# Determination of the strain along [111] under uniaxial stress that gives Hf4BC3 (Pm-3m) a specified mean nearest-neighbour distance

The search concerns Hf4BC3 (Pm-3m) and asks which strain along [111] under uniaxial stress brings its mean nearest-neighbour distance to 2.335 Å, within 0.001 Å. The answer is obtained from PBEsol calculations in Quantum ESPRESSO. Calculations are available only at 0, +0.8, +1.6 and +2.4 %.

The first run, at 0 %, gives 2.325 Å. Stretching a crystal usually moves its atoms apart, as is known. As the value so far is too low, the search continues with +0.8 %, which produces 2.328 Å. The last two results, joined by a straight line, point to about +2.67 %. The nearest available setting is used, at +2.4 %, and gives 2.335 Å. This is within the tolerance of the target, and the search ends here.